## Screening of crystals that contain gold by maximum zone-centre phonon frequency without LO shift

Among 9 crystals that contain gold, the one with a maximum zone-centre phonon frequency without LO shift of 167.26 cm⁻¹, within 20.00 cm⁻¹, was sought. The maximum zone-centre phonon frequency without LO shift was calculated for one candidate at a time with PBE in the unnamed plane-wave code. For each candidate, the mean nearest-neighbour distance is known from previous calculations and is shown in the table below.

\begin{tabular}{lrr}
\hline
candidate & structure & mean nearest-neighbour distance (Å) \\
\hline
CuAuSn4Bi4 & C2 & 2.8888 \\
In4AuPt & R-3m & 2.8063 \\
Al2In2CoAu & R-3m & 2.5541 \\
MgAu3 & P6\_3/mmc & 2.8967 \\
InAu3O2 & Pmma & 2.1152 \\
SrAuAs & P6\_3/mmc & 2.8685 \\
AuPdSn2 & P-3m1 & 2.7984 \\
CsLiAuCl3 & Ama2 & 2.5379 \\
TlAuSnF6 & P3m1 & 2.1402 \\
\hline
\end{tabular}

Earlier results for crystals that contain gold show that those with a larger mean nearest-neighbour distance mostly have a lower maximum zone-centre phonon frequency without LO shift. This relation was used to guide the choice of candidates.

1. A value of 133.90 cm⁻¹ was obtained for the first candidate, CuAuSn4Bi4.
2. As the value fell short of the target, In4AuPt, whose mean nearest-neighbour distance is smaller at 2.8063 Å, was calculated next and gave 132.99 cm⁻¹.
3. For In4AuPt, the value departed from the target, showing that the mean nearest-neighbour distance is not all that matters. The search went on. As the value fell short of the target, AuPdSn2, whose mean nearest-neighbour distance is smaller at 2.7984 Å, was calculated next and gave 166.59 cm⁻¹.

This crystal is thus the one that was looked for, and no further candidates were calculated.